### Finding a wanted mean nearest-neighbour distance among crystals of space group R-3m

Among 11 crystals of space group R-3m, I look for one with a mean nearest-neighbour distance of 2.138 Å, allowing 0.030 Å either way. Each candidate is calculated separately with AM05 in VASP 6.6.1.

The table below gives the mean atomic mass of each candidate, which is known in advance.

```
candidate  mean atomic mass (u)
TiWC2                     63.93
HgPbS2                   117.98
BaHgO2                    92.48
InAgSe2                   95.16
CdPbS2                    95.93
AgRu                     104.47
PbSnS2                    97.51
NiPt                     126.89
ZnPbS2                    84.17
BaCaO2                    52.35
TiMo                      71.91
```

I choose the next candidate using a trend from earlier results: in crystals of space group R-3m, a higher mean atomic mass mostly comes with a larger mean nearest-neighbour distance. First I calculate HgPbS2, which gives 2.808 Å. That is too high, so I turn to a crystal with a lower mean atomic mass: TiWC2, whose mean atomic mass is 63.93 u. It gives 2.149 Å. This candidate is the one I wanted, found after two runs.